The task is to find which of 13 crystals that contain titanium reaches a maximum zone-centre phonon frequency without LO shift of 619 cm⁻¹ ±20 cm⁻¹. Candidates are run one by one with PBEsol in CP2K.

Each candidate's volume per atom, from earlier calculations:

```json
[
  {"candidate": "TiSn", "structure": "NiAs type", "volume per atom (Å³)": 22.13},
  {"candidate": "SrTiO3", "structure": "cubic perovskite", "volume per atom (Å³)": 11.94},
  {"candidate": "HfTiSe4", "structure": "Pc", "volume per atom (Å³)": 22.10},
  {"candidate": "TiAlCu2", "structure": "P4/mmm", "volume per atom (Å³)": 13.54},
  {"candidate": "La2TiRuO6", "structure": "P4/mmm", "volume per atom (Å³)": 12.15},
  {"candidate": "TiTaMo2", "structure": "Heusler", "volume per atom (Å³)": 15.91},
  {"candidate": "TiRuSb2O6", "structure": "C2/m", "volume per atom (Å³)": 12.37},
  {"candidate": "TiVC2", "structure": "P-6m2", "volume per atom (Å³)": 11.02},
  {"candidate": "TiGe", "structure": "zinc blende", "volume per atom (Å³)": 24.42},
  {"candidate": "Sc2Ti2O7", "structure": "Fd-3m", "volume per atom (Å³)": 10.60},
  {"candidate": "TiBi", "structure": "rock salt", "volume per atom (Å³)": 23.65},
  {"candidate": "TiCO4", "structure": "Cmmm", "volume per atom (Å³)": 8.25},
  {"candidate": "TiAs", "structure": "NiAs type", "volume per atom (Å³)": 17.40}
]
```

Going by past results for crystals that contain titanium, those with a larger volume per atom mostly show a lower maximum zone-centre phonon frequency without LO shift, and the candidate is chosen accordingly.

I started with Sc2Ti2O7. Its maximum zone-centre phonon frequency without LO shift comes out as 824 cm⁻¹. Too high. A larger volume per atom should help, so TiTaMo2 (15.91 Å³) comes next and yields 270 cm⁻¹. By a linear estimate the target needs a volume per atom of about 12.56 Å³. I ran TiRuSb2O6 (12.37 Å³), the nearest remaining, and got 712 cm⁻¹. A linear estimate from the last two points gives a volume per atom of about 13.11 Å³. TiAlCu2 (13.54 Å³) is nearest and gives 290 cm⁻¹. Result: nothing found. To reach 619 cm⁻¹, the crystal would need a volume per atom in the range 12.37 Å³ to 13.54 Å³, judging by the runs so far and the search rule. None of the candidates not yet tried lies there. The closest was TiRuSb2O6, with 712 cm⁻¹.